This section determines which biaxial strain in the (100) plane brings the band gap of LaLuO3 (Pnma) to 4.37 eV within 0.01 eV, using PBEsol in CP2K. All calculations start from structures relaxed beforehand with r2SCAN. Calculations are available only at -3.6, -2.4, -1.2 and 0 %.

The initial run is made at 0 % and gives 4.45 eV.

A value that is too high at the extreme setting of the range leaves only one direction open. The search continued with -2.4 % and obtained 4.36 eV. The value falls within the tolerance, which ends the search after two runs.